Using HSE06 in VASP, we calculated the lattice parameter a of one candidate at a time, looking among 11 crystals of space group P1 for a value of 5.21 Å within 0.06 Å. We already had the mean atomic mass for all candidates, as shown in the table.

| candidate | mean atomic mass (u) |
|---|---|
| Be2SiSnSb3As | 76 |
| Be2SiSnSb2As2 | 70 |
| Mg2AsP7 | 34 |
| GeO2 | 35 |
| GaIn3S6 | 61 |
| SiO2 | 20 |
| ZnCu2GeS4 | 49 |
| Be2SiGeAsP3 | 36 |
| Pt8SeS7 | 117 |
| Cu4SiGeS6 | 46 |
| SnO2 | 50 |

Among crystals of space group P1, earlier results showed that the lattice parameter a was mostly larger where the mean atomic mass was higher. The search followed this trend.

A first run was made for Pt8SeS7, giving 6.45 Å. The last value exceeded the target, so Be2SiSnSb2As2, with its lower mean atomic mass of 70 u, was calculated next, giving 5.70 Å. According to a straight line through the two latest points, the target corresponded to a mean atomic mass near 39 u. We chose Be2SiGeAsP3, whose mean atomic mass of 36 u came closest, and obtained 5.19 Å. The result was within the tolerance of the target, which identified this crystal as the one sought.